### Exercise: adjusting the thickness of a film with (001) faces to set the minimum direct gap of AlAs (Pa-3)

We look for the thickness of a film with (001) faces that brings the minimum direct gap of AlAs (Pa-3) to 1.41 eV, with a tolerance of 0.05 eV, using LDA calculations in GPAW 26.7.0. Each crystal structure was first relaxed with r2SCAN, and the calculations were then performed on the relaxed structures. The runs are restricted to 3.5, 7, 10.4 and 13.9 Å, and no other settings can be used.

We start at 13.9 Å, which gives 1.04 eV.

At the extreme setting the value is too low. With no setting further out to try, the search has to continue on the opposite side, and 10.4 Å is the next candidate. Its result is 1.41 eV.

That is within the tolerance, so the search finishes after two runs.